Screening of crystals that contain zinc for a specified band gap

We sought to identify which of 9 crystals that contain zinc has a band gap of 1.806 eV, to within 0.070 eV, by calculating the band gap of one candidate at a time with PBEsol in VASP.

The table below gives the formation energy of every candidate as known from previous calculations.

```
candidate        structure  formation energy (eV/atom)
Zn4Sb2S             P4/mmm                      0.1426
La2Zn6GeSn2           Amm2                     -0.4042
La2ZnAu4Ge            R-3m                     -0.5621
Mg3Zn3Cd4Hg2S12       P31m                     -0.7690
ZnAl3GaCdO8            R3m                     -2.4133
ZnCd9Hg2S12             Cm                     -0.5565
ZrZnBr6                R-3                     -1.2681
YZnAgP2               P3m1                     -0.7152
ZnCo2Ge            Heusler                     -0.2034
```

The selection relied on a trend seen in earlier results for crystals that contain zinc, in which a higher formation energy usually accompanies a smaller band gap.

La2ZnAu4Ge was calculated first, with a band gap of 0.000 eV. With the result below the target, the search moved to ZnAl3GaCdO8, whose formation energy is lower at -2.4133 eV/atom, and obtained 2.816 eV. Since the value was too high, ZrZnBr6 was calculated next, its formation energy of -1.2681 eV/atom being higher. The result was 1.807 eV. This crystal thus satisfies the target of 1.806 eV and concludes the search.